Data for AlGa3AsPN2 (Cm): mean nearest-neighbour distance against biaxial strain in the (010) plane

Calculations with LDA in VASP 6.6.1 were used to determine the biaxial strain in the (010) plane at which the mean nearest-neighbour distance of AlGa3AsPN2 (Cm) reaches 2.074 Å, within 0.001 Å. No settings other than -1.5, -0.75, 0, +0.75 and +1.5 % were considered in the calculations.

A first run is made at 0 %. It gives 2.069 Å.
The next run used +1.5 %, which gave 2.078 Å. This setting was chosen on the side indicated by physics, since stretching a crystal usually moves its atoms apart and the preceding value was too low.
The last two runs, joined by a straight line, place the target at about +0.83 %. At +0.75 %, the nearest setting available, 2.074 Å is obtained.
This value lies within the tolerance, so the search was concluded after three runs.